**Finding the biaxial strain in the (0001) plane that gives VSnSe4 (P3m1) the wanted volume per atom**

For VSnSe4 (P3m1), I'm looking for the biaxial strain in the (0001) plane that gives a volume per atom of 22.21 Å³ ± 0.03 Å³, using PBE+D3(BJ) in VASP 6.6.1. The settings we could run are -3, -2, -1 and 0 %. Nothing in between was computed.

Run 1 at −1 % comes out at 22.38 Å³.

Stretching a crystal usually gives it more volume. Given that the value is too high, −2 % is the sensible next setting, and it gives 22.20 Å³.

Close enough to the target of 22.21 Å³. Done after two runs.

An interpolation between runs puts exactly 22.21 Å³ at about −1.94 %.